To find the share of Co replaced by Pd that gives TiV3Co4Si4 (Pm) a density of 6.38 g/cm³ (within 0.05 g/cm³), I ran SevenNet 0.13.0 with SevenNet-l3i5 at several settings. We can only run it at 0, 25, 50, 75 and 100 %.

The starting point was 0 %, which gave 6.17 g/cm³. The first run used a setting at one end of the range, and its value was too low. So only settings on one side are left. Next I tried 50 %. It gives 6.72 g/cm³. Drawing a straight line through the last two points gives about 19 %. The closest I could run was 25 %, which gave 6.41 g/cm³. This lies within the tolerance of the target. The search took three runs.

This table sums up the runs above, in order.

```
share replaced (%),density (g/cm³)
0,6.17
50,6.72
25,6.41
```